Here the goal is a volume per atom of 21.27 Å³ for Si11Ge5 (Pm), within 0.07 Å³, and the setting to vary is biaxial strain in the (010) plane. All runs use r2SCAN in GPAW. Settings other than -2, -1, 0, +1 and +2 % could not be run, so only those values are covered.

The first run, at 0 %, gives 20.97 Å³.
So far the result is too low, and stretching a crystal usually gives it more volume. That points to +2 %, and running it gave 21.65 Å³.
A straight line through the last two runs reaches the target at about +0.9 %. The nearest available setting is +1 %, which gives 21.31 Å³.
Close enough: the result is within tolerance, and three runs were needed in total.